Matching a chosen maximum zone-centre phonon frequency without LO shift within crystals that contain silicon

A maximum zone-centre phonon frequency without LO shift of 450 cm⁻¹, to within 20 cm⁻¹, is wanted from among 10 crystals that contain silicon. The maximum zone-centre phonon frequency without LO shift is worked out in SevenNet 0.13.0 with SevenNet-l3i5, one crystal at a time. Known in advance for every candidate is its mean atomic mass, given here.

```
candidate         mean atomic mass (u)
Pt4SiGe (Pmc2_1)                 146.8
Si7GeC8 (R3m)                     22.8
HfSi7C8 (P3m1)                    29.4
Sc2SiGeO7 (Cm)                    27.5
Si3Ge (Pm)                        39.2
AuPtSi2 (P2_1/m)                 112.1
HfTiSi4 (F222)                    56.4
CrWSi4 (C2/m)                     58.0
HfTiSi2Ge2 (C2)                   71.3
Ti3CoSi8 (Pm-3m)                  35.6
```

In earlier results for crystals that contain silicon, the maximum zone-centre phonon frequency without LO shift was mostly lower where the mean atomic mass was higher. This rule, limited to crystals that contain silicon, informs the selection. First candidate: HfSi7C8. It gives 885 cm⁻¹. Too high. The next candidate should have a higher mean atomic mass, so AuPtSi2 (112.1 u) is tried. It gives 377 cm⁻¹. Too low. The next candidate should have a lower mean atomic mass, so HfTiSi2Ge2 (71.3 u) is tried. It gives 371 cm⁻¹. Against the rule of thumb, HfTiSi2Ge2 ends up further from the target. Clearly mean atomic mass is not the only factor. The search goes on. Since the value is too low, CrWSi4 is chosen for its lower mean atomic mass of 58.0 u. Its result is 452 cm⁻¹. The crystal matches the target of 450 cm⁻¹, so no further crystals need checking.